At which biaxial strain in the (010) plane does the volume per atom of WMoP2I2 (Pmc2_1) reach 21.59 Å³, within 0.07 Å³? This is determined by calculations with rev-vdW-DF2 in VASP 6.6.1. No settings other than -4.5, -3, -1.5 and 0 % were considered in the calculations.

A first run is made at 0 %. It gives 22.14 Å³. The next run used -3 %, which gave 21.12 Å³. This setting was chosen on the side indicated by physics, since stretching a crystal usually gives it more volume and the preceding value was too high. The target is estimated at about -1.6 % by a straight line through the two latest runs. The nearest setting that can be used is -1.5 %, and it gives 21.61 Å³. This value lies within the tolerance, so the search was concluded after three runs.

For reference, all runs are collected below in the order in which they were performed.

| strain (%) | volume per atom (Å³) |
|---|---|
| 0 | 22.14 |
| -3 | 21.12 |
| -1.5 | 21.61 |